For Al2GaN3 (Imm2), we searched for the thickness of a film with (010) faces yielding an electron affinity of 3.31 eV within 0.02 eV, with each run calculated at the PBE+D3(BJ) level in CP2K 2026.2. Runs can be carried out only at 4.7, 9.4, 14.1 and 18.7 Å, with no intermediate settings.

The search starts at 4.7 Å with a result of 3.81 eV.

With the first run placed at one end of the range of settings and its result too high, all remaining candidates lie on a single side. Among them, 14.1 Å comes next, and it gives 3.31 eV. The result lies close enough to 3.31 eV to fall within the tolerance, and no further runs are needed.